Question: at which biaxial strain in the (001) plane does the minimum direct gap of TiCoSb (half-Heusler) reach 1.74 eV, within 0.01 eV? Answered by calculations with WC in GPAW. Restriction: the setting is limited to -1.2, 0, +1.2 and +2.4 %.

Starting at 0 %: 1.80 eV. Above the target, with no direction known from a single run. Run 2, at −1.2 %: 1.81 eV. Going the other way, to +1.2 %: 1.74 eV. This is close enough to the target, and the search ends here after three runs.